The aim is to find, among 11 films with (001) faces, one with an electron affinity of 3.686 eV, within 0.100 eV. Candidates are calculated one by one with PBEsol in Quantum ESPRESSO. Known values of the mean nearest-neighbour distance, from earlier calculations:

```
candidate	crystal structure	film	mean nearest-neighbour distance (Å)
KCl(001)	rock salt	9.3 Å	3.1000
ZrHfO4(001)	P2_1/c	10.7 Å	2.0105
GaInO3(001)	C2/m	11.8 Å	1.8954
HfO2(001)	I4_1/amd	7.8 Å	2.0565
SrZrO3(001)	Pnma	8.6 Å	2.1113
PbF2(001)	P4_12_12	12.1 Å	2.2812
PbS(001)	rock salt	8.9 Å	2.8563
Si5S2O8(001)	–	9 Å, S at the surface	1.6622
HfTiO4(001)	P2/c	7.6 Å	1.9383
NaCl(001)	rock salt	8.4 Å	2.7785
Zr2Hf3O10(001)	–	8 Å, Zr at the surface	2.0012
```

Earlier results for films with (001) faces show that those with a larger mean nearest-neighbour distance mostly have a smaller electron affinity. This guides the choice of candidate.

Starting with PbF2(001) gives 2.310 eV.

The last result is too low. A smaller mean nearest-neighbour distance points to HfTiO4(001) (1.9383 Å), which gives 3.682 eV.

That matches 3.686 eV within the tolerance. The search stops after two runs.